The question here is which of 15 crystals of four elements has a minimum direct gap of 4.24 eV, within 0.10 eV. The minimum direct gap is calculated for one candidate at a time with PBEsol in VASP. Listed in the following table is the mean nearest-neighbour distance of each candidate, as obtained in earlier calculations.

```
candidate     structure  mean nearest-neighbour distance (Å)
Ca3Ti2SnO9       P4/mmm                                2.087
Na2Li2TeSe          R3m                                2.816
Cs2Ga2Br3Cl3       Fmm2                                2.747
Sr2HfSnO6          C2/m                                2.148
YSc2Ga3N6            C2                                2.125
SrTi2PbO6         Fm-3m                                2.117
Sc3GaIn3N7          R3m                                2.242
Al3GaInAs5         Imm2                                2.478
Mg4SiSnO8          C2/m                                1.900
ScPbSe2I          I-4m2                                2.766
Cd3SnTeSe3         P3m1                                2.705
Al3GaAs2P2        P-4m2                                2.404
Ge4SnTe2Se3        I4mm                                2.697
ZrSn2Pb3O9         Amm2                                2.105
ZrTiSi2O8            Pm                                1.694
```

The choice of the next candidate draws on earlier results for crystals of four elements: there, a larger mean nearest-neighbour distance mostly accompanies a smaller minimum direct gap.

For Na2Li2TeSe, the first candidate, the minimum direct gap comes out as 2.07 eV. With the value too low, Sr2HfSnO6 follows, having a smaller mean nearest-neighbour distance of 2.148 Å. It gives 4.18 eV. This crystal is therefore the one that was sought.